Find the pressure that brings the band gap of SiGe (zinc blende) to 1.108 eV within 0.005 eV. Calculations use r2SCANh in VASP. The geometries used here come from relaxations with r2SCAN. Calculations can only be run at the following settings: 0, 1.5, 3, 4.5 and 6 GPa.

We start at 0 GPa and obtain 1.202 eV. The first run, at the outermost setting, gave a value that is too high. With that, the search can only move in one direction. Next comes 3 GPa, with a result of 1.153 eV. A straight line through the two latest results meets the target near 5.8 GPa, so the next run is at 6 GPa: 1.106 eV. This is within the tolerance of the target, so the search ends here.